The task is to identify which of 11 crystals that contain nitrogen reaches a band gap of 1.1 eV within 0.1 eV. Calculations with PBE+D3(BJ) in CP2K treat one candidate at a time. The following table reports the mean nearest-neighbour distance of each candidate from earlier calculations.

| candidate | mean nearest-neighbour distance (Å) |
|---|---|
| InAlN2 (P-4m2) | 1.9817 |
| In2AsN (P-4m2) | 2.3437 |
| GaN (wurtzite) | 1.9627 |
| BN (wurtzite) | 1.5607 |
| MgSiN2 (I-42d) | 1.8403 |
| Al2PN (Pmn2_1) | 2.0137 |
| Al4B4P7N (Cm) | 1.9902 |
| In2SbN (P-4m2) | 2.3972 |
| In2PN (P-4m2) | 2.3139 |
| AlBPN (R3m) | 1.7673 |
| GaInSbN (P3m1) | 2.2058 |

For crystals that contain nitrogen, earlier results indicate that the mean nearest-neighbour distance and the band gap mostly move in opposite directions: a larger mean nearest-neighbour distance tends to accompany a smaller value of band gap. The choice of candidates follows this. Starting with MgSiN2, the band gap is found to be 3.7 eV. Because the result is too high, GaInSbN is calculated next. Its mean nearest-neighbour distance of 2.2058 Å is larger, and it yields 0.0 eV. From a linear estimate, the target corresponds to a mean nearest-neighbour distance of about 2.0971 Å. The search continues with Al2PN, whose mean nearest-neighbour distance of 2.0137 Å is nearest, and obtains 0.3 eV. This result is too low, so the next candidate has a smaller mean nearest-neighbour distance: GaN, with 1.9627 Å. It gives 1.7 eV. The last two results, joined by a straight line, point to a mean nearest-neighbour distance of about 1.9846 Å. InAlN2, with 1.9817 Å, is the closest remaining candidate and gives 1.1 eV. This crystal matches the target 1.1 eV, so the search stops here after five runs.